Tuning the density of TiCo2 (cubic Laves) by strain along [001] under uniaxial stress

At which strain along [001] under uniaxial stress does the density of TiCo2 (cubic Laves) come to 7.47 g/cm³, within 0.01 g/cm³? Calculations with PBE, run in CP2K, are used to settle this. The available settings are -3, -1.5, 0, +1.5 and +3 %, and runs at any other setting are not possible.

The first run, at 0 %, gives 7.52 g/cm³. The latest result is too high. The next setting is taken from the side indicated by the fact that stretching a crystal usually lowers its density, so the search proceeds to +3 %, where the value is 7.44 g/cm³. A linear estimate based on the last two runs gives about +1.9 %, and the run at the nearest available setting, +1.5 %, results in 7.48 g/cm³. This result lies within the tolerance around the target of 7.47 g/cm³, so the search stops here after three runs.